### Identifying a crystal with a target electron affinity among films that contain lutetium

Which of 8 films that contain lutetium has an electron affinity of 2.32 eV, within 0.03 eV? We calculated the electron affinity with LDA in VASP 6.6.1, one candidate at a time. Values of the mean nearest-neighbour distance from earlier calculations are collected for all candidates in the following table.

```
candidate	crystal structure	film	mean nearest-neighbour distance (Å)
LuAl3O6(0001)	–	9 Å, Lu at the surface	1.84
LaLuO3(100)	Pnma	8.8 Å	2.16
LuYN2(110)	P4/mmm	4.7 Å	2.21
LuScO3(11-20)	P3m1	3.4 Å	1.98
LaLuN2(110)	P4/mmm	5.0 Å	2.25
LuScAlN3(010)	Imm2	4.5 Å	2.08
LuScAl2N4(110)	–	8 Å, Lu at the surface	2.04
LuPtBi(110)	half-Heusler	9.2 Å	2.74
```

Earlier results establish a tendency within films that contain lutetium: those with a larger mean nearest-neighbour distance mostly have a larger electron affinity. The candidates were chosen with this in mind.

1. The search started with LuYN2(110), whose electron affinity comes out as 2.69 eV.
2. The value lies above the target. The next candidate, LuScAlN3(010), has a smaller mean nearest-neighbour distance of 2.08 Å and gives 2.75 eV.
3. The result for LuScAlN3(010) runs counter to the rule of thumb, and the mean nearest-neighbour distance therefore cannot be the only consideration. Since the result is too high, LuAl3O6(0001), whose mean nearest-neighbour distance is smaller at 1.84 Å, was calculated next, giving 1.46 eV.
4. A straight line through the two most recent results meets the target at a mean nearest-neighbour distance near 2.00 Å. The nearest remaining candidate, LuScO3(11-20) with 1.98 Å, gives 2.33 eV.

The result lies within the tolerance, and this crystal is therefore the one sought.